**Screening crystals of space group P-43m for a target band gap**

Using PBE in Quantum ESPRESSO 7.5, candidates from 12 crystals of space group P-43m are calculated one after another to find a band gap of 0.523 eV, within 0.100 eV.

Known in advance, the mean atomic mass of the candidates is shown below.

| candidate | mean atomic mass (u) |
|---|---|
| Ga3InAs4 | 78.0 |
| Hf3SnO8 | 65.2 |
| Ga3InSb4 | 101.4 |
| Al3GaBi4 | 123.3 |
| B4Sb3P | 54.9 |
| Ga3AlAs4 | 67.0 |
| Zn4Te3S | 84.5 |
| In4SbP3 | 84.2 |
| Ga3InP4 | 56.0 |
| NaTiCu3Se4 | 64.2 |
| Cd4Te3S | 108.1 |
| Al3BN4 | 18.5 |

Among crystals of space group P-43m, a higher mean atomic mass has mostly gone with a smaller band gap in earlier results. The choice of candidates follows this trend.

The search opens with Ga3InAs4, which gives 0.000 eV.

This is too low, so a crystal with a lower mean atomic mass is next: Ga3AlAs4, with 67.0 u. It gives 0.528 eV.

Thus the crystal being looked for is found after two runs.